The task is to find, among 9 crystals of the WC type that contain platinum, a crystal with a density of 20.4 g/cm³, give or take 0.1 g/cm³. We compute the candidates one by one with PBEsol in VASP. The mean atomic mass of each candidate is already known:

```
candidate,mean atomic mass (u)
AuPt,196.03
AgPt,151.48
FePt,125.46
MgPt,109.69
PtMo,145.52
CuPt,129.31
LiPt,101.01
CdPt,153.75
CoPt,127.01
```

Among crystals of the WC type that contain platinum, mean atomic mass and density mostly rise together: a higher mean atomic mass tends to mean a higher density. This guides our choice.

1. The first candidate is AgPt. Its density comes out as 16.1 g/cm³.
2. Too low. Next is AuPt, whose mean atomic mass is higher, at 196.03 u. The result is 20.4 g/cm³.

This crystal is the one we were looking for.